Which of 9 crystals of space group R-3m has a density of 8.0 g/cm³, within 0.3 g/cm³? Calculations with PBE in VASP are run for one candidate at a time.

The following table gives the known mean atomic mass of each candidate.

```
candidate	mean atomic mass (u)
GaBiN2	76.7
AlCu2Ru	63.8
YAlN2	36.0
YSc2Al2N5	30.3
TaAl	104.0
ZnSiN2	30.4
ScAlP2	33.5
TiPt	121.5
NaInH4	23.6
```

Earlier work on crystals of space group R-3m links the mean atomic mass to the density. Where the mean atomic mass is higher, the density is mostly higher as well. This guides the selection.

The first candidate is YAlN2. Its density comes out as 5.2 g/cm³. Too low a value calls for a higher mean atomic mass. The candidate AlCu2Ru, with 63.8 u, is calculated next and gives 8.2 g/cm³. This crystal is therefore the one sought, and the search ends.